The task is to pick, from 17 crystals that contain gallium, one with a band gap of 1.23 eV, allowing 0.08 eV either way. The band gap of each candidate is calculated with PBEsol in Quantum ESPRESSO 7.5, one at a time.

Before starting, it helps to look at the formation energy of the candidates, which earlier calculations have already provided.

| candidate | structure | formation energy (eV/atom) |
|---|---|---|
| GaCo6PdN2 | P4/mmm | −0.14 |
| ScGa2InS6 | R3 | −0.90 |
| Al3GaAs2N2 | P-4m2 | −0.45 |
| Ga6InN7 | R-3m | −0.11 |
| GaInC3N6 | R3c | −0.03 |
| GaIn3As4 | P-43m | −0.21 |
| Al2Ga6As7P | P3m1 | −0.34 |
| Ga3InN4 | Pm-3m | −0.01 |
| AlGa2AsN2 | C222_1 | −0.43 |
| Al2Ga3As5 | Imm2 | −0.36 |
| Ga3Bi2P | I-4m2 | −0.01 |
| GaInSe2 | Pmn2_1 | −0.46 |
| Ga4InP5 | R3m | −0.34 |
| Ga3InBi2N6 | P31m | 0.11 |
| YSc2Ga3N6 | P3m1 | −1.03 |
| MgScGaO4 | R3m | −2.76 |
| GaIn2Sb2As | P3m1 | −0.08 |

For crystals that contain gallium, earlier results show that the formation energy and the band gap mostly move in opposite directions, so that a higher formation energy goes with a smaller band gap. We used this trend to pick the next candidate.

We begin the search with Ga3InN4 and obtain a band gap of 0.00 eV.

The result is below the target. Following the rule of thumb, we turn to a lower formation energy and try ScGa2InS6 (−0.90 eV/atom), which gives 1.21 eV.

With this result the crystal meets the requirement, and the search stops.